There are 13 crystals of three elements to choose from. We want a minimum direct gap of 7.43 eV, with a tolerance of 0.20 eV. GPAW 26.7.0 computes one candidate at a time with GLLB-SC. The geometry of each crystal was first relaxed with PBEsol. The following table shows the mean atomic mass for each candidate. These values are known in advance.

| candidate | structure | mean atomic mass (u) |
|---|---|---|
| Zn3HgS4 | P3m1 | 65.6 |
| BeSiAs2 | I-42d | 46.7 |
| Al2CdTe4 | I-4 | 96.7 |
| TiSi2O6 | C222 | 22.2 |
| ZrSO | P2_13 | 46.4 |
| SnSiO4 | P2_1/c | 35.1 |
| Li4TiO4 | Cmcm | 15.5 |
| Si3GeO8 | P321 | 23.7 |
| CuAgCl2 | P-4m2 | 60.6 |
| ZrHfS4 | P2_1/m | 66.3 |
| TaAlO4 | P-42_1m | 45.3 |
| Ba3SeS2 | P-6m2 | 92.5 |
| Zr3Ge3N8 | R3 | 43.1 |

The choice rests on earlier results for crystals of three elements. There, a higher mean atomic mass mostly comes with a smaller minimum direct gap.

1. First candidate: Ba3SeS2, with a minimum direct gap of 4.41 eV.
2. Too low. The next candidate needs a lower mean atomic mass. We take CuAgCl2, at 60.6 u. The result is 2.21 eV.
3. This result of CuAgCl2 runs against the guide. So the mean atomic mass is not the only thing that counts. We go on with the search. To bring the value up, TiSi2O6 with a lower mean atomic mass (22.2 u) is calculated next: 6.85 eV.
4. A straight line through the last two results puts the target at a mean atomic mass of about 17.4 u. Among those left, Li4TiO4 comes nearest, at 15.5 u. It gives 7.40 eV.

This matches the target of 7.43 eV. The crystal sought is found after four runs.